Among 15 crystals of space group P3m1, which one reaches a maximum zone-centre phonon frequency without LO shift of 666.9 cm⁻¹ within 20.0 cm⁻¹? PET-OMat-S calculations in UPET 0.3.1 test one candidate at a time. Each candidate's bulk modulus, as found in earlier calculations, appears in the table below.

```
candidate   bulk modulus (GPa)
Zn5Hg3Se8                   49
GaIn2As2N                   63
Mg3Cd3TeS5                  49
Zn2TeSe                     47
Mg6TeSe4S                   43
Zn4TeSe2S                   53
CrW2MoN4                   305
CuAgSnBi                    55
CoCu5Ag2                   127
AlGaBiP                     48
ZnCrSe2                     54
MnZn2CdO4                  108
Sc4AlGa3N8                 149
Si4GeSn                     69
Ga6PN5                     135
```

Among crystals of space group P3m1, a higher bulk modulus has mostly gone with a higher maximum zone-centre phonon frequency without LO shift in earlier results, and the search uses this as a guide.

The search starts with ZnCrSe2, which gives 224.1 cm⁻¹.

This is too low, so the next candidate has a higher bulk modulus: Sc4AlGa3N8, at 149 GPa. It gives 716.6 cm⁻¹.

By a linear estimate, the target lies at a bulk modulus of about 139 GPa. The next candidate is Ga6PN5, nearest at 135 GPa, with a result of 672.7 cm⁻¹.

The result lies within the tolerance, so this crystal is the one sought. The search took three runs.